The task is to locate the biaxial strain in the (10-10) plane at which Al2GaInP4 (R3m) reaches a mean nearest-neighbour distance of 2.410 Å, with a tolerance of 0.001 Å. Calculations were done with PBE+D3 in SIESTA. Runs are available only at -0.75, 0, +0.75 and +1.5 %.

Run 1 was made at 0 % and gave 2.401 Å. Current result: too low. It is known that stretching a crystal usually moves its atoms apart. That points to +1.5 %, which gives 2.420 Å.

Drawing a straight line through the last two results puts the target near +0.71 %. At +0.75 %, the nearest setting available, the result is 2.411 Å. That is within tolerance of the target, so the search stops here.